Runs with PET-MAD-S 1.6 in UPET were used to locate the share of Te replaced by S at which the longitudinal speed of sound of ZnHg2Te3 (Imm2) equals 3.299 km/s to within 0.030 km/s. Only 0, 33.3, 66.7 and 100 % are available as settings for the runs.

The first run, at 0 %, gives 2.976 km/s.

The first result, taken at the outermost setting, was under the target. The search can only move one way from there, so 33.3 % followed, giving 3.135 km/s.

A linear estimate from the last two points puts the target near 68 %. The closest setting that can be run is 66.7 %, and it gives 3.315 km/s.

That meets the target within the tolerance, and the search ends there.